## Selecting a crystal by volume per atom from among crystals of three elements

The aim is to find, among 10 crystals of three elements, one with a volume per atom of 13.0 Å³ within 0.6 Å³. Candidates are calculated one by one using vdW-DF-C09 in SIESTA.

Each candidate's mean atomic mass has already been determined and is shown in the following table.

| candidate | mean atomic mass (u) |
|---|---|
| In2SbN (R3m) | 91.35 |
| LiMg2Ag (Heusler) | 40.86 |
| TaSnSe4 (P2/m) | 102.59 |
| ZrHfO4 (P-4m2) | 55.62 |
| BiSbTe3 (R3m) | 142.71 |
| AlCuTe2 (I-42d) | 86.43 |
| KNiF3 (I4/mcm) | 30.96 |
| Ag2CO3 (P2_1/m) | 45.96 |
| GeSnS2 (Pmn2_1) | 63.86 |
| ScAgBr4 (P2/m) | 78.74 |

Among crystals of three elements, a higher mean atomic mass has mostly gone with a larger volume per atom in earlier results. The search uses this to decide which candidate to try. We begin with ScAgBr4, which gives 27.4 Å³. Since the value is too high, KNiF3 is tried next because of its lower mean atomic mass of 30.96 u. Its result is 12.7 Å³. With this result inside the tolerance, the crystal sought has been found.